We look for the biaxial strain in the (110) plane at which ZnSe (zinc blende) has a volume per atom of 22.30 Å³ (to within 0.04 Å³), using PBEsol in Quantum ESPRESSO 7.5. Runs can be performed at 0, +1, +2 and +3 %, but not at any intermediate setting.

At +2 %, the first result is 22.88 Å³. The value we have is too high, and stretching a crystal usually gives it more volume. This places the next run at 0 %, which returns 22.31 Å³. This lies within the tolerance, which completes the search.